The aim is to find the shear strain between [11-20] and [1-100] at which the mean nearest-neighbour distance of ZnAlGaO4 (R3m) reaches 1.9434 Å, to within 0.0005 Å. This is answered with PET-OMat-S calculations in UPET. Calculations can be run only at the following settings: 0, +1.12, +2.25 and +3.38 %.

At 0 %, the starting point, the result is 1.9471 Å.

The first run was made at one end of the range of settings, and its value came out too high. Only settings on one side of it therefore remain, so +1.12 % was run next, giving 1.9437 Å.

With this the target of 1.9434 Å is met to within tolerance, and no further runs are needed.